The question taken up next concerns Al2InAsP2 (I-4m2): which biaxial strain in the (001) plane gives it a maximum zone-centre phonon frequency without LO shift of 405.9 cm⁻¹, to within 2.0 cm⁻¹? It is settled by calculations with PBEsol in VASP 6.6.1. Calculations are available at -3, -1.5, 0, +1.5 and +3 % and at no other settings.

At 0 %, the starting point, the result is 418.1 cm⁻¹. The value exceeds the target, but one run alone does not reveal which way the setting should change. A second run at -1.5 % gives 429.9 cm⁻¹.

A straight line through the last two runs reaches the target at about +1.6 %. The nearest available setting is +1.5 %, which gives 406.4 cm⁻¹. The target of 405.9 cm⁻¹ is thereby met within the tolerance, after three runs in all.